Among 11 crystals of three elements, we calculate the band gap of one candidate at a time with PBE+D3(BJ) in GPAW 26.7.0, looking for one within 0.1 eV of 0.9 eV. For the geometry, an earlier relaxation with PBEsol was used.

Each candidate's mean atomic mass is known in advance, as the table shows:

| candidate | structure | mean atomic mass (u) |
|---|---|---|
| Ga5As2P3 | Cm | 59.1 |
| CuSbTe2 | R-3m | 110.1 |
| Ca3BiN | Pm-3m | 68.6 |
| AlNO4 | P3_221 | 17.5 |
| Cd2SeS | P-4m2 | 84.0 |
| Mg10AlAs | Amm2 | 28.7 |
| ZnGeN2 | Pna2_1 | 41.5 |
| HgPbS2 | P4/mmm | 118.0 |
| AlInBi2 | Amm2 | 139.9 |
| GaAlP2 | P3m1 | 39.7 |
| NaHgP | P6_3mc | 84.9 |

The choice is guided by a pattern seen earlier in crystals of three elements. Those whose mean atomic mass is higher mostly have a smaller band gap.

First up is HgPbS2, and its band gap is 0.0 eV.

The result is below the target, so we turn to a crystal with a lower mean atomic mass, namely Cd2SeS (84.0 u), which gives 0.8 eV.

That matches the target of 0.9 eV, so this crystal is the one the search was after.